To find the pressure giving Hf (hcp) a lattice parameter c of 5.0785 Å (tolerance 0.0040 Å), a series of CHGNet 0.3.0 calculations was carried out in the chgnet package. Calculations are available only at 0, 1.5, 3 and 4.5 GPa.

The search begins at 0 GPa, which gives 5.1628 Å.

At this stage the result is too high. It is known that pressure usually shortens the lattice parameters, so the search moved to 1.5 GPa, which gave 5.1406 Å.

On a linear estimate from the two latest runs, the target lies near 5.7 GPa. The nearest setting is 4.5 GPa, giving 5.0799 Å.

The result is within the tolerance, and no further runs are needed.